Among 10 crystals with the Heusler structure, I looked for one with a longitudinal speed of sound of 7.4 km/s (within 0.1 km/s), calculating candidates one by one with r2SCAN in the unnamed code. Each candidate's mean atomic mass, which was available beforehand, is given below.

\begin{tabular}{lr}
\hline
candidate & mean atomic mass (u) \\
\hline
GaFeCo2 & 60.9 \\
TaNb2W & 137.7 \\
FeCo2Ge & 61.6 \\
LiAl2Co & 30.0 \\
FeRu2Sn & 94.2 \\
Al2CoCu & 44.1 \\
InFeCo2 & 72.1 \\
Ti2VPt & 85.4 \\
FeCo2Pb & 95.2 \\
AlFeCo2 & 50.2 \\
\hline
\end{tabular}

The choice of the next candidate is guided by earlier results for crystals with the Heusler structure, in which a higher mean atomic mass mostly coincided with a lower longitudinal speed of sound.

Starting with InFeCo2, the result is 5.4 km/s.

That is too low, so the next candidate should have a lower mean atomic mass: LiAl2Co, at 30.0 u. It gave 7.4 km/s.

The result agrees with 7.4 km/s, which identifies this crystal as the one sought.